We search 10 crystals of space group Immm for a mean nearest-neighbour distance of 2.681 Å, within 0.040 Å, with one MACE-MPA-0 calculation in MACE per candidate.

Each candidate's mean atomic mass, already known, is listed in the table.

```
candidate  mean atomic mass (u)
Ir3SnO8                    68.6
Au3Ir2                    195.1
Co2PdSi6                   43.6
Rb2NiTe2                   97.0
Fe3Pd                      68.5
Sc2AlN3                    26.5
Sr3Al2Si2                  53.3
TiSi2SnO8                  29.2
TaNb2Al9                   50.8
Hf2SiSnO8                  52.6
```

Among crystals of space group Immm, a higher mean atomic mass has mostly gone with a larger mean nearest-neighbour distance in earlier results. The choice is guided by this.

1. For the first candidate, Sr3Al2Si2, the mean nearest-neighbour distance is 2.870 Å.
2. Being too high, the result calls for a lower mean atomic mass. TiSi2SnO8, with 29.2 u, gives 1.844 Å.
3. Linearly, the last two results point to a mean atomic mass of about 48.9 u. Among the remaining candidates, TaNb2Al9 (50.8 u) is closest. It gives 2.669 Å.

This is the crystal sought, and the search ends.